Calculations with PBEsol in VASP are used to find the biaxial strain in the (100) plane at which the strain normal to the plane of Cr2Hg4As3I3 (Pm) equals -0.95 % to within 0.20 %. Calculations are restricted to the settings -1.5, -0.75, +0.75 and +1.5 %.

The initial calculation is made at -1.5 % and returns 1.86 %. Status: the value is too high. It is known that a crystal that is stretched in a plane usually gets thinner across it. Setting +0.75 % lies on the side this indicates, and its result is -0.90 %. This is within tolerance of the target, and the search ends.